## Searching crystals that contain copper for a wanted density

The target was a density of 9.54 g/cm³, within 0.20 g/cm³. The candidates were 11 crystals that contain copper. I calculated one at a time, with r2SCAN+rVV10+SOC in the unnamed code. These are the known mean atomic masses of the candidates:

| candidate | mean atomic mass (u) |
|---|---|
| Zr5CuSn3 (P6_3/mcm) | 97 |
| GaCuS2 (I-42d) | 49 |
| GaCuTeS (Cc) | 73 |
| Zr10CuAuSn6 (P-31m) | 105 |
| Al3Cu2Ru (P4/mmm) | 52 |
| CuAu3 (Pmm2) | 164 |
| Cu2AgSn (P-6m2) | 88 |
| Ga2Cu2TeS3 (C2) | 61 |
| GaCuTe2 (I-42d) | 97 |
| Ga2Cu2Te3S (C2) | 85 |
| LaCuAuGe2 (I-4m2) | 109 |

Earlier results for crystals that contain copper show that those with a higher mean atomic mass mostly have a higher density. I used that to pick the next candidate.

Ga2Cu2TeS3 came first, with a result of 5.01 g/cm³. That is too low, so I picked a crystal with a higher mean atomic mass: Zr10CuAuSn6, at 105 u. It gave 8.19 g/cm³. Too low. Next was LaCuAuGe2, with a higher mean atomic mass of 109 u. The result was 9.42 g/cm³. This one fits, so I stopped here.